Among 9 sheets that contain titanium, one with an electron affinity of 5.27 eV, within 0.02 eV, is sought. Each candidate gets its own PBE calculation in the unnamed code.

The candidates, with mean nearest-neighbour distance as known from earlier calculations:

<table>
<tr><th>candidate</th><th>mean nearest-neighbour distance (Å)</th></tr>
<tr><td>TiS2</td><td>2.4291</td></tr>
<tr><td>TiSn3SeS7</td><td>2.5116</td></tr>
<tr><td>Ti3Se5S</td><td>2.5214</td></tr>
<tr><td>Zr2TiSe6</td><td>2.6177</td></tr>
<tr><td>Ti2PtSe3S3</td><td>2.4614</td></tr>
<tr><td>TiTeSe</td><td>2.6294</td></tr>
<tr><td>Zr3TiS8</td><td>2.5046</td></tr>
<tr><td>ZrTiSe4</td><td>2.6062</td></tr>
<tr><td>HfTiGe2Te8</td><td>2.7395</td></tr>
</table>

In sheets that contain titanium, mean nearest-neighbour distance is a useful guide, since earlier results mostly pair a larger mean nearest-neighbour distance with a smaller electron affinity. The first candidate is TiTeSe. Its electron affinity comes out as 5.14 eV. That is below the target, so the next candidate should have a smaller mean nearest-neighbour distance: ZrTiSe4, whose mean nearest-neighbour distance is 2.6062 Å. It gives 5.37 eV. Following a straight line through the last two results, a mean nearest-neighbour distance of about 2.6163 Å should fit. Zr2TiSe6, with 2.6177 Å, is the nearest remaining and gives 5.26 eV. Close enough to 5.27 eV, so this crystal is the one looked for.